This search targets an in-plane stress of 2.00 GPa (within 0.20 GPa) for NiCu2Sn (Cmcm) by varying the biaxial strain in the (001) plane. All runs use PBEsol in SIESTA. For this question I was limited to -1, -0.5, +0.5 and +1 %.

I begin at -0.5 %, where I find -1.22 GPa. At this point my result was too low. It is known that more stretching needs more tensile stress, so the next setting I chose was +1 %, and it yielded 2.03 GPa. The run at +1 % gives 2.03 GPa and thus meets the target. In total, I needed two runs.